# Screening crystals of four elements for a target volume per atom

Among 9 crystals of four elements, a crystal with a volume per atom of 9.3 Å³, within 0.7 Å³, was sought. Candidates were calculated one after another with PBEsol in VASP.

Each candidate's mean atomic mass was available in advance and is shown in the table below.

| candidate | mean atomic mass (u) |
|---|---|
| MnCoNi3Pt3 (Pmm2) | 109 |
| Rb8SiGeO8 (P1) | 51 |
| Sn4TeSe2S (C2/m) | 99 |
| V4Ni4Si3Ge (Pm) | 50 |
| Co2PtIrSi4 (Pm) | 77 |
| Ca2VFeO6 (P4/mmm) | 28 |
| TiVMoN3 (P3m1) | 39 |
| Al2In2SbAs3 (C2) | 79 |
| ScGaB2N4 (Cm) | 24 |

In selecting candidates, I relied on the trend found earlier for crystals of four elements: those with a higher mean atomic mass mostly showed a larger volume per atom. The search began with Co2PtIrSi4, which gave 13.0 Å³. Since the result was too high, the next candidate was chosen with a lower mean atomic mass. This was Rb8SiGeO8 (51 u), which gave 20.4 Å³. Against the rule of thumb, the result for Rb8SiGeO8 lay further from the target than before. The mean atomic mass therefore did not account for everything, and the search proceeded. To bring the value down, the search moved to a lower mean atomic mass: Ca2VFeO6, with 28 u, gave 10.4 Å³. A straight line through the last two results gave about 25 u for the mean atomic mass at the target. The candidate left closest to this was ScGaB2N4, at 24 u, and it gave 9.0 Å³. The search therefore ended with this crystal, which came within the tolerance of the target.